The pressure giving LiNb2AlO6 (Pmm2) a mean nearest-neighbour distance of 1.8835 Å (within 0.0010 Å) is sought. Each run uses MACE-MPA-0 in MACE. Runs are available only at 0, 2, 4, 6 and 8 GPa.

The first calculation, at 0 GPa, gives 1.9053 Å. 4 GPa was chosen next because pressure usually brings the atoms closer together and the value so far is too high. It gives 1.8935 Å. Estimate by straight line: 7.4 GPa. Next run at 8 GPa: 1.8801 Å. Target lies between the results at 4 GPa and 8 GPa. Next run at 6 GPa: 1.8860 Å. Result: no setting qualifies. Closest is 6 GPa with 1.8860 Å. The target of 1.8835 Å lies between the values for 6 GPa and 8 GPa, two neighbouring settings, and interpolating linearly between them places it at about 6.8 GPa.